The candidates are 9 crystals that contain oxygen. The goal is a band gap of 1.37 eV, within 0.10 eV. We calculate the band gap of one candidate after another, with LDA in VASP 6.6.1.

Earlier calculations provide the formation energy. The table shows it for each candidate.

```
candidate,structure,formation energy (eV/atom)
SiO2,P6_222,-3.137
YScTa2O8,P2,-3.612
SrCaHf2O6,P4/mmm,-3.706
LuTaSi2O8,I-4m2,-3.380
Lu2GaBiO6,P-6m2,-2.749
Cs2TaNbO6,P4/mmm,-2.780
HfGeSn2O8,P-1,-2.492
LaLuScAlO6,R3,-3.794
SrCaNb4Sn2O12,I4/mmm,-2.757
```

Earlier results for crystals that contain oxygen show that a higher formation energy mostly goes with a smaller band gap. We use this to choose.

We begin with LuTaSi2O8 and get 3.55 eV. This is too high, so we need a higher formation energy. SrCaNb4Sn2O12 has -2.757 eV/atom. Its result is 0.00 eV. Linear estimate for the formation energy: about -2.997 eV/atom. Nearest remaining candidate: SiO2, with -3.137 eV/atom. Result: 5.44 eV. The last two results give a straight line. The target lies at a formation energy of about -2.853 eV/atom. Of the candidates left, Cs2TaNbO6 is closest (-2.780 eV/atom). It gives 1.30 eV. So this is the crystal we wanted. It meets 1.37 eV.